Looking for the pressure that puts the density of states near the Fermi level of LaFeSi (P4/nmm) at 0.849 states/eV per atom to within 0.005 states/eV per atom, using PBEsol calculations in the unnamed plane-wave code. The available settings are limited to 0, 5, 10 and 15 GPa, and the answer must be sought among these.

Run 1 at 0 GPa gives 0.889 states/eV per atom. Since the first run already used an extreme setting and its value was too high, the search can only move one way. 5 GPa is next and gives 0.848 states/eV per atom. This falls within the tolerance of the target, and the search ends after two runs.